Sought: the strain along [1-100] under uniaxial stress that gives Sb2Te3 (R-3m) a transverse strain of −0.48 %, within 0.06 %. All runs were made with MACE-MPA-0+D3(BJ) in MACE 0.3.16. No settings other than -1.6, -0.8, +0.8 and +1.6 % were considered in the calculations.

At +0.8 %, the first run yields −0.31 %. The next run used +1.6 %, which gave −0.61 %. This setting was chosen on the side indicated by physics, since a crystal that is stretched in one direction usually shrinks across it and the preceding value was too high. The closest result, −0.61 %, was obtained with +1.6 %, but it lies outside the tolerance, as does the result for the other neighbouring setting. Of the two settings, +0.8 % and +1.6 %, neither reaches −0.48 %, which lies between their results. Linear interpolation gives about +1.25 %.